In this exercise we look for the biaxial strain in the (100) plane at which GaCd2CuS4 (I-42m) has a density of 4.75 g/cm³, within 0.01 g/cm³. The calculations are done with PET-MAD-S 1.6 in UPET. Runs are available only at -3.6, -2.4, -1.2 and 0 %, and no intermediate settings may be used.

The first run, at 0 %, gives 4.63 g/cm³. So far the value is too low. Since stretching a crystal usually lowers its density, the next setting should lie on the side that corrects this, and we therefore try -1.2 %, which gives 4.66 g/cm³. Since the last step helped but fell short, we go on to -3.6 %, which gives 4.75 g/cm³. This falls within the tolerance, and with it the search ends after three runs in all.